**Determination of the share of N replaced by As at which AlN (wurtzite) attains a specified lattice parameter c**

For AlN (wurtzite), runs with r2SCAN in VASP 6.6.1 were used to locate the share of N replaced by As that gives a lattice parameter c of 5.9563 Å ± 0.1000 Å. Results exist for the settings 0, 16.7, 50, 83.3 and 100 % only. Intermediate settings were not computed.

At 100 %, the initial calculation yields 6.5878 Å. The search began at the end of the range of settings. That result exceeded the target, which leaves settings in only one direction. Accordingly, 83.3 % followed, with a result of 6.2891 Å. On a straight line through the last two results, the target lies at approximately 65 %. At 50 %, the closest available setting, the value is 5.6751 Å. For this entry no available setting is accepted. The target, 5.9563 Å, falls between the results at 50 % and 83.3 %, two neighbouring settings, and neither is within the tolerance. The closest value, 5.6751 Å, comes from 50 %. On a straight line between the two results the target corresponds to about 65 %.